The aim is to find, among 11 crystals of space group P4/mmm that contain platinum, one with a density of 8.0 g/cm³, within 0.4 g/cm³. Candidates are calculated one by one with PET-MAD-S 1.6 in UPET. For all candidates, the mean atomic mass is known beforehand:

```
candidate,mean atomic mass (u)
PtRhW6,175.13
K2PtBr4,84.70
AuPt,196.03
Pt5PbSb,186.34
InPt5Pb,185.35
TiAlPt2,116.25
AgPt,151.48
CuPt2W,159.39
Al4Ni3Pt,59.89
CuPt,129.31
Al2PtRu,87.53
```

Earlier results for crystals of space group P4/mmm that contain platinum show that those with a higher mean atomic mass mostly have a higher density. This guides the choice.

1. Run 1 is InPt5Pb. Its density is 17.0 g/cm³.
2. Since the value is above the target, a candidate with a lower mean atomic mass follows: Al2PtRu, at 87.53 u. Result: 10.6 g/cm³.
3. The value is above the target, so Al4Ni3Pt comes next. Its mean atomic mass, 59.89 u, is lower, and its result is 8.0 g/cm³.

The target value 8.0 g/cm³ is met by this crystal, and the search stops.